Here we search 13 crystals of four elements for a band gap of 0.44 eV, to within 0.10 eV. Each candidate is calculated in turn with HSE06, using VASP. Structure relaxation was done separately, with PBEsol, ahead of the calculations reported here.

Here is the mean atomic mass of every candidate, which is known beforehand.

| candidate | structure | mean atomic mass (u) |
|---|---|---|
| In2BAs2P | I-4m2 | 70.21 |
| GePbN2O | Cm | 64.77 |
| TaNbAl2O8 | Cm | 37.98 |
| LiIn3Sb2Te2 | P-4m2 | 106.27 |
| InCdSbS | R3m | 95.26 |
| Sc2GeTe2Se2 | P1 | 82.24 |
| Mg3TeSeS | Imm2 | 51.92 |
| Hf2Te2HF3 | Fmmm | 83.77 |
| MgCd2Se2S | Cmc2_1 | 73.19 |
| BaTi2PbO6 | P4/mmm | 53.63 |
| NbVWO8 | Cm | 41.43 |
| Sc2Al2GaSb5 | Imm2 | 82.24 |
| Ba2TiPbO6 | P4mm | 62.57 |

In earlier results for crystals of four elements, a smaller band gap mostly came with a higher mean atomic mass, so the mean atomic mass serves as a guide.

The search opens with InCdSbS, and the result is 0.27 eV. The result is below the target. Moving to a lower mean atomic mass, we try Hf2Te2HF3 (83.77 u), which gives 0.49 eV. This is the crystal we were looking for, found after two runs.